Which of 9 crystals of space group Fd-3m has a shear modulus of 72.0 GPa, within 2.0 GPa? This is answered by calculating the shear modulus of one candidate at a time, with LDA in SIESTA. The following table collects the volume per atom of the candidates, as found in earlier calculations.

| candidate | volume per atom (Å³) |
|---|---|
| Si3N4 | 8.163 |
| TiO2 | 23.761 |
| Co3N4 | 8.394 |
| Nb | 17.974 |
| RbAlO2 | 15.751 |
| KAlO2 | 15.538 |
| SnS2 | 22.541 |
| CsAlO2 | 16.185 |
| LiGa | 14.052 |

Within crystals of space group Fd-3m, previous results show an opposite trend between the two properties: as the volume per atom increases, the shear modulus mostly decreases. The next candidate is chosen with this in mind.

The search begins with TiO2, which gives 17.0 GPa. The last result is too low, so a crystal with a smaller volume per atom is next: Nb, whose volume per atom is 17.974 Å³. It gives 48.5 GPa. A linear estimate from the last two results places the target near a volume per atom of 13.657 Å³. The closest remaining candidate is LiGa, at 14.052 Å³. It gives 36.1 GPa. Against the rule of thumb, the result moved away from the target with LiGa. The volume per atom does not account for everything, so the search goes on. To bring the result up, the search picks a crystal with a smaller volume per atom: Co3N4 (8.394 Å³). It gives 72.9 GPa. The result for Co3N4, 72.9 GPa, is within the tolerance, so the search ends here after four runs.